# Screening point defects in crystals that contain selenium for a chosen change in volume per atom

The task: find which of 15 point defects in crystals that contain selenium reaches a change in volume per atom of -1.06 %, within 0.10 %, calculating one candidate at a time with PBE+D3(BJ) in the unnamed plane-wave code. Earlier calculations supply the following values of distance to the site's neighbours:

| candidate | crystal structure | defect | mean distance to neighbours (Å) |
|---|---|---|---|
| Sb2Se3 | Pnma | Bi-doped, cell of 40 atoms | 3.051 |
| Mo2Te3Se | P3m1 | As-doped, cell of 24 atoms | 2.540 |
| Pt3SnSe6S2 | P3m1 | P-doped, cell of 48 atoms | 2.409 |
| ZrHf2Se6 | C2/m | Te-doped, cell of 54 atoms | 2.866 |
| GaInTeSe | Cm | Bi-doped, cell of 32 atoms | 2.832 |
| HfTaSeS3 | P3m1 | Nb-doped, cell of 24 atoms | 2.479 |
| MoSe2 | R3m | 4.17% Cl, −0.75% biaxial strain in the (0001) plane | 2.471 |
| Ga3InSeS3 | P3m1 | P-doped, cell of 32 atoms | 2.312 |
| In4Te2SeS | P3m1 | Br-doped, cell of 32 atoms | 2.874 |
| BiSbTe2Se | P1 | Pb-doped, cell of 30 atoms | 3.085 |
| Sc2TeSe | P3m1 | S-doped, cell of 36 atoms | 2.617 |
| WSeS | P3m1 | Sb-doped, cell of 36 atoms | 2.785 |
| VWSeS3 | P3m1 | Cr-doped, cell of 24 atoms | 2.370 |
| ZrSnSe2S2 | P2/m | P-doped, cell of 24 atoms | 2.611 |
| WSe2 | P6_3/mmc | 25% V, −0.5% biaxial strain in the (0001) plane | 2.469 |

In earlier results for point defects in crystals that contain selenium, distance to the site's neighbours and change in volume per atom mostly rise together, a larger distance to the site's neighbours coming with a larger change in volume per atom. The next candidate is chosen accordingly.

The first result, for P-doped Ga3InSeS3, is -1.61 %. The value is too low, so WSe2 with 25% V is tried next for its larger distance to the site's neighbours of 2.469 Å. It gives -1.05 %. That meets the target of -1.06 %, and the search stops after two runs.